# Dependence of the minimum direct gap of AlInS3 (R3c) on biaxial strain in the (0001) plane

For AlInS3 (R3c), we seek the biaxial strain in the (0001) plane giving a minimum direct gap of 1.79 eV, with a tolerance of 0.01 eV, from PBEsol calculations carried out in VASP. Calculations are available only at -1, 0, +1 and +2 %.

A first run at 0 % returns 1.73 eV. The result lies below the target. To establish the direction, a second run at +2 % is needed, and it gives 1.55 eV.

A straight line through the two most recent points meets the target near -0.7 %. The run at -1 %, the nearest possible setting, yields 1.79 eV. The result meets the target of 1.79 eV within the tolerance, ending the search after three runs.

The runs described above are listed below in the order in which they were made.

```
strain (%)	minimum direct gap (eV)
0	1.73
2	1.55
-1	1.79
```